### A target transverse speed of sound among crystals that contain gallium

The target is a transverse speed of sound of 5.270 km/s with a tolerance of 0.100 km/s, among 13 crystals that contain gallium. Calculations use PBEsol in Quantum ESPRESSO 7.5, one candidate at a time.

Each candidate's mean nearest-neighbour distance is already available from earlier calculations, as shown here.

```
candidate           structure  mean nearest-neighbour distance (Å)
Al2GaP2N                I-4m2                                2.156
Ga2CdS4                spinel                                2.462
Al3GaSb2As2             P-4m2                                2.539
GaIn3P4                 P-43m                                2.441
Al2GaBN4                I-42m                                1.722
YGa                      Cmcm                                2.797
GaAlN2                  P-4m2                                1.915
Ga4SbAs2P               P-42m                                2.440
Ga2BSbAs2               I-4m2                                2.345
AlGaO3       cubic perovskite                                1.969
AlGa2BN4                P-42m                                1.741
Ga2BP3                   Imm2                                2.103
AlGaInP3                 P3m1                                2.387
```

In earlier results on crystals that contain gallium, the transverse speed of sound was mostly lower for those with a larger mean nearest-neighbour distance. This trend guides the choice. Al3GaSb2As2 is calculated first and gives 2.792 km/s. To raise the value, the next choice has a smaller mean nearest-neighbour distance: AlGa2BN4, with 1.741 Å, giving 5.266 km/s. The result meets the target, so this crystal ends the search.